The question is at which share of Zn replaced by Mg the density of Zn2CdHgSe4 (Pmm2) reaches 4.946 g/cm³, within 0.050 g/cm³. This can be answered with calculations using PBE in the unnamed code. Of all the settings one might want, only 0, 25, 50, 75 and 100 % can actually be computed.

The first run, at 50 %, gives 5.407 g/cm³.

That is too high, and from one run alone it is not clear which way to go, so a second run is made at 25 %. It gives 5.653 g/cm³.

From a straight line through the two most recent results, the target should be at about 97 %. The run at 100 %, as close as possible to that, gives 4.935 g/cm³.

That is within tolerance of the target, so the search stops here.